The mean nearest-neighbour distance of 15 crystals of space group Pm that contain silicon is calculated one by one with PBEsol in the unnamed code until one comes to 2.5320 Å within 0.0300 Å. Each candidate with its known mean atomic mass:

```
candidate      mean atomic mass (u)
Nb3CoNi4Si4                   57.06
Ni6PdPtSi8                    54.90
Zr2HfSi3N8                    39.80
Si5GeSb8                      84.80
Ni7PdSi4Ge4                   57.51
Si2GeSn3N8                    42.64
PdPt3Si4                     100.50
CoPt3SiGe3                   111.27
TiNbMo2Si8                    46.45
Ni3RuSi3Ge                    54.25
Co3Mo3Si2Sn2                  75.82
Ti2PtMoSi4                    62.39
Co2NiIrSi4                    60.14
ZrHf4Ti2IrSi8                 82.36
CoIr3Si4                      93.49
```

The candidates are crystals of space group Pm that contain silicon. Earlier results for crystals of space group Pm that contain silicon indicate that a higher mean atomic mass mostly comes with a larger mean nearest-neighbour distance, and this guides which candidate is tried.

Ni7PdSi4Ge4 comes first and gives 2.3018 Å. The next candidate, ZrHf4Ti2IrSi8, has a higher mean atomic mass of 82.36 u and gives 2.5242 Å. With this result the crystal meets the target of 2.5320 Å, after two runs in all.